A search among crystals of space group Cc that contain oxygen for a chosen band gap

We look among 9 crystals of space group Cc that contain oxygen for one with a band gap of 2.5 eV, within 0.1 eV. The band gap is calculated with LDA in GPAW 26.7.0, one candidate after another. The crystal structures used here had been relaxed beforehand with r2SCAN. For every candidate we already know the mean atomic mass, as given in the following table.

| candidate | mean atomic mass (u) |
|---|---|
| MgZn3O4 | 36 |
| NaH3SO5 | 14 |
| SnSiO4 | 35 |
| Mg2TiGeO6 | 27 |
| PNO | 20 |
| TiSiO4 | 23 |
| NaH3SeO5 | 18 |
| Na4SnO3 | 32 |
| SbNO | 51 |

We know from earlier results that, within crystals of space group Cc that contain oxygen, a higher mean atomic mass usually comes with a smaller band gap, and we let this guide the choice.

The first candidate is MgZn3O4. Its band gap is 1.3 eV.

To raise the value, the next candidate is Mg2TiGeO6, with a lower mean atomic mass, namely 27 u. Its result is 3.6 eV.

Drawing a straight line through the last two results, we expect the target near a mean atomic mass of 31 u. The closest remaining candidate is Na4SnO3 (32 u), which yields 1.8 eV.

The search ends here without a match. Taken together, the results so far and the rule that guided the search place the wanted crystal at a mean atomic mass between 27 u and 32 u. However, none of the candidates still untried falls in that interval. The nearest result came from Na4SnO3, with 1.8 eV.